Screening crystals of space group R32 for a chosen minimum direct gap

Which of these 11 crystals of space group R32 has a minimum direct gap of 1.3 eV? We accept anything within 0.1 eV and check candidates one by one with r2SCAN calculations in VASP. One thing to keep in mind is that the structures were relaxed with PBE before these calculations were done.

To guide the choice we have the mean atomic mass for all candidates, as listed here.

\begin{tabular}{lr}
\hline
candidate & mean atomic mass (u) \\
\hline
Sc2AlBiO6 & 42.19 \\
AlGaO3 & 28.94 \\
YAl2BiO6 & 44.78 \\
AlGaSe3 & 66.72 \\
AlGaS3 & 38.58 \\
PbGeO3 & 65.57 \\
LaSc3B4O12 & 25.45 \\
MgAl2SnO6 & 29.30 \\
BaHfAl2O6 & 46.58 \\
Ti2SnPbO6 & 51.76 \\
YAl2GaO6 & 30.86 \\
\hline
\end{tabular}

Earlier results give a useful rule for crystals of space group R32: where the mean atomic mass is higher, the minimum direct gap is mostly smaller. We let this guide the choice. We start with AlGaO3, and its minimum direct gap comes out as 4.6 eV. The result exceeds the target, so a higher mean atomic mass is needed. PbGeO3 has 65.57 u and gives 1.3 eV. This is the crystal we were looking for, so the search ends here.